## Finding a crystal of chosen band gap among crystals that contain zirconium

This brief searches 9 crystals that contain zirconium for a band gap of 0.32 eV within 0.02 eV. Candidates are calculated one by one with LDA in Quantum ESPRESSO 7.5. Each structure had first been relaxed with r2SCAN+D3(BJ).

The candidates are listed below with their mean atomic mass, which is already known.

```
candidate          mean atomic mass (u)
ZrSe2 (Pca2_1)                     83.1
ZrHf2Te5S (Cm)                    124.3
ZrSnTe4 (P-3m1)                   120.1
ZrCl4 (P2/c)                       46.6
Zr2TeSeS2 (Cm)                     75.5
ZrSn3S8 (P-3m1)                    58.7
ZrPtAs2Cl2 (P2/m)                  84.5
ZrSe2 (P2_1/c)                     83.1
ZrSn3Se3S5 (P1)                    70.4
```

In crystals that contain zirconium, as earlier results show, a smaller band gap mostly accompanies a higher mean atomic mass. The search uses this as a guide.

Starting with ZrSnTe4, the calculated band gap is 0.00 eV.

The last result is too low, so a crystal with a lower mean atomic mass comes next: ZrPtAs2Cl2, at 84.5 u. It gives 0.00 eV.

Below target. Next is Zr2TeSeS2, whose mean atomic mass is lower, at 75.5 u. It returns 0.00 eV.

Too low, so the search moves to a lower mean atomic mass and takes ZrSn3Se3S5, with 70.4 u. The result is 0.33 eV.

That matches the target of 0.32 eV within the tolerance, so this is the crystal looked for, found after four runs.